This section searches for the thickness of a film with (100) faces at which SiO2 (rutile) has an ionisation energy of 9.005 eV, within 0.008 eV. The runs use r2SCAN in the unnamed code. No values are stored for settings other than 6.4, 8.5, 10.6 and 12.7 Å.

First, at 8.5 Å: 9.066 eV. The value is above the target. With only one run, the direction is not yet known, so 10.6 Å is tried next and gives 9.007 eV. With the target of 9.005 eV met within the tolerance, the search ends.